**Picking out a crystal of wanted minimum direct gap from crystals of three elements**

The goal is a minimum direct gap of 3.269 eV, within 0.200 eV, among 10 crystals of three elements. Each candidate is calculated in turn, using PBEsol+U in the unnamed code. Earlier calculations give the mean nearest-neighbour distance of each candidate, listed below.

| candidate | mean nearest-neighbour distance (Å) |
|---|---|
| ZnCdSe2 (R3m) | 2.493 |
| TiSiO4 (F-43m) | 1.654 |
| CdZnS2 (R3m) | 2.375 |
| SrCeO3 (P3m1) | 2.282 |
| SnSiO4 (F-43m) | 1.663 |
| MgZnO2 (R-3m) | 2.112 |
| SnSiO4 (Cmmm) | 1.838 |
| Zn2TeSe (P3m1) | 2.495 |
| CuScO2 (R-3m) | 1.906 |
| ZrSiO4 (F-43m) | 1.680 |

The choice is guided by earlier results for crystals of three elements: where the mean nearest-neighbour distance is larger, the minimum direct gap is mostly smaller.

First up is CdZnS2: 1.319 eV. Below target, so we choose a smaller mean nearest-neighbour distance. CuScO2 (1.906 Å) gives 3.070 eV. With this result, the crystal that was looked for is found after two runs.